Screening crystals that contain nitrogen by entropy at 298 K

This entry follows a search among 9 crystals that contain nitrogen for an entropy at 298 K of 20.1 J/(K·mol of atoms), to within 0.5 J/(K·mol of atoms). Each candidate was calculated in turn with PET-OMAD-S in UPET 0.3.1. Below, each candidate is listed with its mean nearest-neighbour distance as found in earlier calculations.

| candidate | structure | mean nearest-neighbour distance (Å) |
|---|---|---|
| YN | rock salt | 2.4275 |
| Ga2InN3 | P3m1 | 1.9708 |
| CaMg2N2 | P-3m1 | 2.2107 |
| In4AsN3 | P-43m | 2.2523 |
| Ga3As2N | I-4m2 | 2.2401 |
| MgGeN2 | I-42d | 1.9252 |
| GaBN2 | P-4m2 | 1.7027 |
| Al2InAs2N | I-4m2 | 2.2552 |
| TaWN | P4/nmm | 2.1831 |

Earlier results for crystals that contain nitrogen show that those with a larger mean nearest-neighbour distance mostly have a higher entropy at 298 K. This guides the choice of the next candidate. The first candidate is MgGeN2, whose entropy at 298 K comes out at 15.0 J/(K·mol of atoms). The result lies below the target. We therefore moved to a larger mean nearest-neighbour distance and tried TaWN (2.1831 Å), which gives 24.3 J/(K·mol of atoms). That is too high, so a crystal with a smaller mean nearest-neighbour distance comes next: Ga2InN3, with a mean nearest-neighbour distance of 1.9708 Å. It gives 19.2 J/(K·mol of atoms). The search ends without a crystal to report. Its rule and the results so far say the mean nearest-neighbour distance should lie between 1.9708 Å and 2.1831 Å, yet every candidate left untried falls outside that range. The nearest result was 19.2 J/(K·mol of atoms), for Ga2InN3. The target had been 20.1 J/(K·mol of atoms), and three runs were made in total.